**Band gap across crystals of space group Imma: search for a target value**

Among 10 crystals of space group Imma, we look for a band gap of 1.0 eV, to within 0.2 eV, running PBEsol in Quantum ESPRESSO for one candidate after another. Listed below: the known mean atomic mass of all candidates.

| candidate | mean atomic mass (u) |
|---|---|
| Ti4SiC | 38.6 |
| MgGaInO4 | 39.0 |
| TiIn | 81.3 |
| YAlSe3 | 70.6 |
| ScZnGaO4 | 34.9 |
| SiO2 | 20.0 |
| PtSnS4 | 73.7 |
| YAlO3 | 32.8 |
| LiGaO2 | 27.2 |
| YAlS3 | 42.4 |

The choice is guided by earlier results for crystals of space group Imma: where the mean atomic mass is higher, the band gap is mostly smaller.

A first calculation, for TiIn, returns 0.0 eV.

Too low. Turning to a lower mean atomic mass, the next candidate is YAlSe3 (70.6 u), which gives 0.6 eV.

With the value too low, YAlS3 is tried next for its lower mean atomic mass of 42.4 u. Result: 1.2 eV.

The search ends here, after three runs: this crystal meets the target, 1.0 eV.